We look for the biaxial strain in the (001) plane that brings the volume per atom of ScGe4Bi3Te10 (Pm) to 32.33 Å³, within 0.05 Å³, using r2SCAN calculations in VASP. Only the settings -0.75, 0, +0.75 and +1.5 % are available for runs.

The search starts at 0 %, which gives 32.66 Å³.

The result so far is too high. As stretching a crystal usually gives it more volume, the search moves to -0.75 %, which yields 32.31 Å³. This matches the target of 32.33 Å³ within the tolerance, so the search ends after two runs.